We want the share of Zr replaced by Nb at which the density of ZrB2 (P6/mmm) reaches 6.819 g/cm³, within 0.040 g/cm³. PBE calculations in Quantum ESPRESSO answer this. Our data set gives results at 0, 33.3, 66.7 and 100 % only.

Run one uses 0 % and yields 6.081 g/cm³.
With the first run placed at the extreme end of the range and its result too low, the search could only move in one direction. 33.3 % was therefore tried next, giving 6.337 g/cm³.
A straight line through the last two runs reaches the target at about 96 %. The nearest available setting is 100 %. It gives 6.843 g/cm³.
We are within the tolerance now, and the search stops after three runs.